The task is to pick, from 10 crystals that contain bismuth, a crystal whose band gap is 2.108 eV, within 0.080 eV. The band gap is computed with r2SCAN in GPAW 26.7.0, one candidate after another. Each candidate's mean atomic mass is known beforehand and shown below.

| candidate | structure | mean atomic mass (u) |
|---|---|---|
| TiFeBi2O6 | Amm2 | 62 |
| HgBi3 | I4/mmm | 207 |
| LiBiS2 | R-3m | 70 |
| Ca2TaBiO6 | P2_1/c | 57 |
| Ba2TaBiO6 | Fm-3m | 76 |
| BaRh2Bi2 | I4/mmm | 152 |
| CuBi | rock salt | 136 |
| BiCl3 | ReO3 type | 79 |
| BiSbTe2Se | Cm | 133 |
| Bi2SbAs5Te6 | Pm | 120 |

In crystals that contain bismuth, the mean atomic mass and band gap have tended to move in opposite directions in earlier results: a higher mean atomic mass mostly means a smaller band gap. That guides the search.

First up is Ba2TaBiO6, and its band gap is 2.997 eV.

Since the result is too high, I moved to a crystal with a higher mean atomic mass, namely Bi2SbAs5Te6 (120 u), which gives 0.000 eV.

Drawing a straight line through the last two points, the target corresponds to a mean atomic mass near 89 u. The nearest remaining crystal is BiCl3 (79 u), which gives 1.424 eV.

After three runs, the search ends without a match. Going by the results so far and the rule that guided the search, the crystal we want should have a mean atomic mass between 76 u and 79 u, but none of the candidates left untried falls in that range. The closest result was that of BiCl3, at 1.424 eV.